**Density of Cd3HgTe4 (P3m1) as a function of biaxial strain in the (0001) plane**

This search finds the biaxial strain in the (0001) plane that brings the density of Cd3HgTe4 (P3m1) to 6.256 g/cm³, with a tolerance of 0.006 g/cm³. All runs were done with PBEsol in VASP. Only the settings -0.5, 0, +0.5 and +1 % can be used here, so any value in between has to be judged from these runs.

At 0 %, the result is 6.336 g/cm³. At this point the result is too high. It is known that stretching a crystal usually lowers its density. Following that, the next run uses +1 %, and the value there is 6.259 g/cm³. That result is close enough to the target, and the search ends.